We need the biaxial strain in the (0001) plane that brings the minimum direct gap of SnS2 (CdI2 type) to 1.677 eV, within 0.010 eV. Runs are made with LDA in FLEUR MaX-R8.1. The input structures had already been relaxed using PBE+D3(BJ). Results can be obtained only for -1.6, -0.8, 0, +0.8 and +1.6 %.

Start at 0 %. Result: 1.464 eV.

Too low. The direction is not yet known. A probe at +1.6 % gives 1.055 eV.

A straight line through the last two runs reaches the target at about -0.83 %. The nearest available setting is -0.8 %. It gives 1.671 eV.

This falls within the tolerance, and the search is done.

The table gives every run described above, in order of execution.

```
strain (%)  minimum direct gap (eV)
0                             1.464
1.6                           1.055
-0.8                          1.671
```